**Reaching a target volume per atom in Zn5Cd3Se3S5 (Cm) by adjusting the strain along [010] under uniaxial stress**

The question here is at which strain along [010] under uniaxial stress the volume per atom of Zn5Cd3Se3S5 (Cm) reaches 22.79 Å³, within 0.01 Å³. We answer it with Stillinger-Weber calculations in LAMMPS. The available settings are limited to -0.8, 0, +0.8 and +1.6 %.

The first run, at 0 %, gives 22.72 Å³.
Our current value is too low, and stretching a crystal usually gives it more volume. The search therefore moves to +0.8 %, which gives 22.79 Å³.
The result is close enough to the target, so we are done after two runs.